**Reaching a target volume per atom in NaCrO2 (R-3m) by varying the strain along [1-100] under uniaxial stress**

The task is to find the strain along [1-100] under uniaxial stress that brings the volume per atom of NaCrO2 (R-3m) to 9.562 Å³, within 0.010 Å³. Each run is an LDA calculation in CP2K 2026.2. Runs are available only at -3, -2, -1 and 0 %.

The search starts at −1 %, which gives 9.634 Å³. At this point the value is too high. A known fact helps here: stretching a crystal usually gives it more volume. It points the search toward −2 %. The value for −2 % is 9.584 Å³. The value moved toward the target but did not reach it. We continue to −3 %, which gives 9.536 Å³. Consider the neighbours −3 % and −2 %. One result lies below 9.562 Å³, the other above. Both lie outside the tolerance. The closer of the two is −2 %, at 9.584 Å³. Drawing a straight line between them gives about −2.5 % for the target.